# Search among crystals of space group Pm-3m by maximum zone-centre phonon frequency without LO shift

Sought is the one among 11 crystals of space group Pm-3m whose maximum zone-centre phonon frequency without LO shift equals 533.6 cm⁻¹ within 10.0 cm⁻¹. Each candidate is calculated in turn with PET-MAD-S 1.6 using UPET.

Listed below is the bulk modulus for each candidate, as found in earlier calculations.

```
candidate  bulk modulus (GPa)
Mg3BiH3                    40
Ti3AlGe                    93
Y3ZnN                      77
Lu4PN3                    141
Sc4CN3                    182
Ti3TaC4                   247
Ta3WC4                    285
Sr3GeSe4                   48
Sc3GaC                    109
V4C                       198
Ca3SbCl3                   34
```

Since earlier results for crystals of space group Pm-3m show a higher maximum zone-centre phonon frequency without LO shift mostly where the bulk modulus is higher, the candidates are chosen with this in mind.

First comes Sc3GaC, whose maximum zone-centre phonon frequency without LO shift comes out as 509.9 cm⁻¹. For Lu4PN3, chosen for its higher bulk modulus of 141 GPa after a result that was too low, the calculation gives 458.0 cm⁻¹. For Lu4PN3, the value moved the wrong way despite the bulk modulus, which shows that the bulk modulus does not decide everything. The search continues from here. Since the result is too low, the next candidate has a higher bulk modulus. Sc4CN3, with 182 GPa, gives 528.7 cm⁻¹. With this crystal found, the search is complete after three runs.